## The thickness of a hydrogen-capped film with (111) faces that brings Si (diamond) to the wanted electron affinity

For Si (diamond), I look for the thickness of a hydrogen-capped film with (111) faces at which the electron affinity comes to 3.709 eV, within 0.010 eV, using HSEsol in VASP. Before these calculations, PBEsol serves to relax the crystal structures. The available runs cover 9.4, 12.6, 15.7 and 18.8 Å, with nothing in between.

My first run is at 12.6 Å. It gives 3.653 eV. That falls short of the target, but one run alone does not show which way to go. At 15.7 Å I get 3.713 eV. This meets the target 3.709 eV within the tolerance, so no further runs are needed.